Worked example: the biaxial strain in its plane at which Al2GaIn3Se6 (single layer) reaches a given minimum direct gap

Here the biaxial strain in its plane is varied until the minimum direct gap of Al2GaIn3Se6 (single layer) lies within 0.01 eV of 3.07 eV. Every run uses PBE0@PBE and the program GPAW. All geometries were taken from earlier relaxations with PBEsol. The settings at which a run can be made are 0, +0.75, +1.5 and +2.25 %, and none besides.

The first run, at +0.75 %, gives 3.31 eV. Since the result is too high and its trend is not yet known, a second calculation is carried out at +1.5 %, giving 3.22 eV. Drawing a straight line through the two most recent results, we expect the target near +2.75 %. We therefore run at +2.25 %, the closest setting to hand, and obtain 3.07 eV. We are within the tolerance, so the search is complete.